Finding the strain along [0001] under uniaxial stress that gives Ta2Co9W (R3m) a set volume per atom

At which strain along [0001] under uniaxial stress does the volume per atom of Ta2Co9W (R3m) come to 11.617 Å³, within 0.007 Å³? We find out with vdW-DF-cx in SIESTA. Our data set gives results at -0.75, 0, +0.75 and +1.5 % only.

At −0.75 % the calculation gives 11.470 Å³. Here stretching a crystal usually gives it more volume. Our result is too low, so +0.75 % is the sensible next step. It yields 11.566 Å³. A straight line through the last two runs reaches the target at about +1.55 %. The nearest available setting is +1.5 %. It gives 11.614 Å³. That is close enough to 11.617 Å³, and we stop here after three runs.